**Biaxial strain in the (001) plane as a means to set the minimum direct gap of InHF2 (P4/mmm)**

This search seeks the biaxial strain in the (001) plane at which the minimum direct gap of InHF2 (P4/mmm) equals 2.314 eV within 0.010 eV, computed with PBE in GPAW 26.7.0. All crystal structures had been relaxed with PBEsol prior to these calculations. The accessible settings are restricted to -2.4, -1.6, -0.8 and 0 %.

The run at 0 % returns 2.138 eV.

The first run, at an extreme setting, gave a value too low, so only settings on one side remain. -0.8 % is next and gives 2.229 eV.

The last two results, joined by a straight line, meet the target near -1.55 %. At -1.6 %, the closest available setting, the value is 2.319 eV.

This satisfies the tolerance, and the search is complete after three runs.

Below, each run is listed in the order in which it was made.

\begin{tabular}{lr}
\hline
strain (\%) & minimum direct gap (eV) \\
\hline
0 & 2.138 \\
-0.8 & 2.229 \\
-1.6 & 2.319 \\
\hline
\end{tabular}